We have been working through 11 films with (110) faces to find one with a work function of 3.021 eV, within 0.050 eV, by calculating the work function of each candidate in turn with PBEsol in GPAW 26.7.0.

For each of the candidates, the mean nearest-neighbour distance is available from previous calculations, as shown below.

| candidate | crystal structure | film | mean nearest-neighbour distance (Å) |
|---|---|---|---|
| LiAl(110) | Fd-3m | 4.5 Å | 2.685 |
| HfW(110) | CsCl type | 14.0 Å | 2.778 |
| Hf2Pd(110) | I4/mmm | 6.9 Å | 2.766 |
| TiTaSi4(110) | F222 | 6.2 Å | 2.447 |
| TaNbP2(110) | Pmm2 | 5.9 Å | 2.453 |
| Ta2W3Si10(110) | – | 11 Å, Ta at the surface | 2.580 |
| AlPt(110) | CsCl type | 4.3 Å | 2.605 |
| Al3Ru2(110) | I4/mmm | 4.3 Å | 2.545 |
| LaB6(110) | Pm-3m | 11.7 Å | 1.857 |
| LiSc2Pt(110) | Heusler | 9.2 Å | 2.732 |
| CsCd2(110) | – | 8 Å, Cd at the surface | 3.601 |

Among films with (110) faces, a larger mean nearest-neighbour distance has generally gone together with a smaller work function in earlier results, so the search was steered accordingly. The first candidate was LaB6(110), whose work function came out as 5.002 eV. With the value above the target, we moved to HfW(110), whose mean nearest-neighbour distance of 2.778 Å is larger, and found 4.444 eV. The result was too high. We therefore chose a candidate with a larger mean nearest-neighbour distance, CsCd2(110) with 3.601 Å, and obtained 2.988 eV. This is the crystal that was sought, so the search ended here after three runs.